### Selecting one of the crystals of space group Pm that contain nitrogen by effective electron mass

Among 13 crystals of space group Pm that contain nitrogen, I searched for one with an effective electron mass within 0.020 mₑ of 0.087 mₑ, calculating the candidates one at a time with LDA in GPAW 26.7.0. For the structures I relied on a prior relaxation with PBE. Values of the band gap from earlier calculations are available for all candidates. They are listed here.

```
candidate     band gap (eV)
ScGa3In4N8            0.478
ZrSi4GeN8             2.589
Si5GeN8               3.853
Al4PN3                0.465
ZrSiGeN4              1.734
Zr2Si2GeSnN8          1.732
ZrSi2GeSn2N8          1.278
GaInB2N4              1.806
SiGePbN4              0.458
Hf3Si3N8              1.970
Hf2GeN4               1.256
HfSiGeN4              1.851
Ga3In4BN8             0.331
```

For crystals of space group Pm that contain nitrogen, earlier results indicate that a larger band gap mostly goes with a larger effective electron mass, and I chose the candidates with this in mind.

1. I started with Al4PN3, which gives 0.248 mₑ.
2. Since the result is too high, the next candidate has a smaller band gap. I chose Ga3In4BN8 (0.331 eV), which gives 0.075 mₑ.

This crystal meets the target of 0.087 mₑ, and I ended the search here.